## Finding the biaxial strain in the (001) plane that gives Si2Ge3Sn (Imm2) a chosen density

This record follows a search for the biaxial strain in the (001) plane that brings the density of Si2Ge3Sn (Imm2) to 4.49 g/cm³, within 0.01 g/cm³. All runs used GFN1-xTB in tblite. Results can be looked up for the settings -2.4, -1.2, 0, +1.2 and +2.4 %, but not for any intermediate setting.

Starting at 0 %, we obtain 4.45 g/cm³. We know that stretching a crystal usually lowers its density. With the value too low, the next run uses -2.4 % and gives 4.55 g/cm³.

Drawing a straight line through the last two results, we expect the target at about -1.0 %. The run at -1.2 %, the nearest setting we can use, gives 4.50 g/cm³. That is close enough to the target of 4.49 g/cm³, and the search ends after three runs.